At what biaxial strain in the (001) plane does the minimum direct gap of BiIO (P4/nmm) come to 2.095 eV, within 0.020 eV? To answer this, we carried out r2SCAN+D3(BJ) calculations with VASP. Runs could be performed only at -0.8, 0, +0.8 and +1.6 %.

The first run, at 0 %, gives 2.201 eV.

Because the value is too high and one run gives no direction, we made a second run at +1.6 %. This yields 1.986 eV.

The linear estimate based on the last two runs is about +0.79 %. At +0.8 %, the nearest setting available, the result is 2.097 eV.

This is within the tolerance of the target, and the search ends here.